**On the strain along [11-20] under uniaxial stress required for a given transverse strain in NbMoS4 (P-6m2)**

This page records a search for the strain along [11-20] under uniaxial stress that brings the transverse strain of NbMoS4 (P-6m2) to -0.20 % (tolerance 0.02 %), using PBE+D3(BJ) as implemented in GPAW 26.7.0. Calculations are available only at -1, -0.5, +0.5 and +1 %.

The search begins at -1 %, where the result is 0.18 %. The result up to this point is too high. Given that a crystal that is stretched in one direction usually shrinks across it, the setting +0.5 % is taken next, and it gives -0.09 %.

A linear estimate from the last two results places the target near +1.11 %, so the next run is made at +1 %, yielding -0.19 %. The result is within the tolerance, so no further runs are needed. The search required three runs in total.